### The density across crystals of space group I4/mmm that contain fluorine and how to locate a target value

Which of these 9 crystals of space group I4/mmm that contain fluorine has a density of 4.39 g/cm³, within 0.10 g/cm³? We calculate the density with PBEsol in CP2K, one candidate at a time. We do know one thing in advance: the mean atomic mass of each candidate, listed below.

```
candidate,mean atomic mass (u)
Sr2Ti2P2OF2,43.0
SrCa2F6,31.3
Rb2ZnF4,44.6
Rb2MnF4,43.1
Ba2ScGaO4F2,49.1
Sr2Ti2Bi2OF2,82.5
Li3Cl2F,18.5
Cd2PbF6,60.7
Sr2Ti2Sb2OF2,63.2
```

We can use what is known about crystals of space group I4/mmm that contain fluorine. In earlier results, those with a higher mean atomic mass mostly had a higher density, and we choose the next candidate accordingly.

We start with Ba2ScGaO4F2. Its density is 5.94 g/cm³.

Too high. We therefore choose SrCa2F6, with a lower mean atomic mass of 31.3 u, and obtain 3.64 g/cm³.

A linear estimate from the last two results points to a mean atomic mass near 37.1 u. The closest remaining candidate is Sr2Ti2P2OF2 (43.0 u), which gives 4.24 g/cm³.

The linear estimate gives a mean atomic mass of about 45.9 u. The nearest candidate left is Rb2ZnF4, whose mean atomic mass is 44.6 u, and its result is 4.37 g/cm³.

This crystal is the one we were looking for, since its result lies within the tolerance of the target.